**Finding the uniaxial strain along z for a target volume per atom in Cu2ZnSnS4 (I-4)**

At which uniaxial strain along z does the volume per atom of Cu2ZnSnS4 (I-4) come to 21.05 Å³, within 0.03 Å³? This is answered with calculations in the unnamed plane-wave code, using PBE. The available settings are limited to 0, +0.75, +1.5, +2.25 and +3 %.

We begin with a run at 0 %. This gives 20.44 Å³. At this point the value is too low. The relevant fact is that stretching a crystal usually gives it more volume. This points to +1.5 % as the next setting. The run gives 20.74 Å³. A straight line through the last two runs reaches the target at about +3.05 %. The nearest available setting is +3 %. It gives 21.05 Å³. The result lies within the tolerance. The search took three runs in total.